Using PBE in SIESTA 5.4.2, we search for the biaxial strain in the (001) plane at which the mean nearest-neighbour distance of BaSrTi2O6 (I4mm) equals 2.098 Å within 0.003 Å. You can only run the calculation at the following settings: -2.4, -1.2, 0, +1.2 and +2.4 %.

We start at 0 % and get 2.088 Å.

We move to +2.4 %, since the value so far is too low and stretching a crystal usually moves its atoms apart. This run gives 2.120 Å.

A linear estimate based on the last two runs points to about +0.7 %. We take the nearest available setting, +1.2 %, which gives 2.104 Å.

No setting reaches the target. The neighbouring settings 0 % and +1.2 % give results on either side of 2.098 Å, but neither is within the tolerance. The closest is +1.2 %, with 2.104 Å. A straight line between the two results reaches 2.098 Å at about +0.7 %.